Our goal is to find, among 10 crystals that contain sodium, a crystal with a minimum direct gap of 5.8 eV, to within 0.1 eV. The minimum direct gap is calculated with PBE+D3(BJ) in CP2K, one candidate at a time. To guide the choice we have the mean atomic mass for all candidates, as listed here.

```json
[
  {"candidate": "NaBCl4", "structure": "Cmcm", "mean atomic mass (u)": 29.3},
  {"candidate": "NaBr", "structure": "rock salt", "mean atomic mass (u)": 51.4},
  {"candidate": "NaMgHI2", "structure": "P2/m", "mean atomic mass (u)": 60.4},
  {"candidate": "NaCl", "structure": "rock salt", "mean atomic mass (u)": 29.2},
  {"candidate": "KNaCl2", "structure": "R-3m", "mean atomic mass (u)": 33.2},
  {"candidate": "NaLaSO", "structure": "P4/nmm", "mean atomic mass (u)": 52.5},
  {"candidate": "Na2IBr", "structure": "P4/mmm", "mean atomic mass (u)": 63.2},
  {"candidate": "Na3SbSe4", "structure": "I-43m", "mean atomic mass (u)": 63.3},
  {"candidate": "NaAgCl2", "structure": "R-3m", "mean atomic mass (u)": 50.4},
  {"candidate": "Na3SbS4", "structure": "I-43m", "mean atomic mass (u)": 39.9}
]
```

Earlier results give a useful rule for crystals that contain sodium: where the mean atomic mass is higher, the minimum direct gap is mostly smaller. We let this guide the choice. Starting with Na3SbS4, the minimum direct gap is 1.6 eV. With the value below the target, NaBCl4 is tried next for its lower mean atomic mass of 29.3 u. The result is 5.8 eV. So this crystal is the one we wanted, and we are done.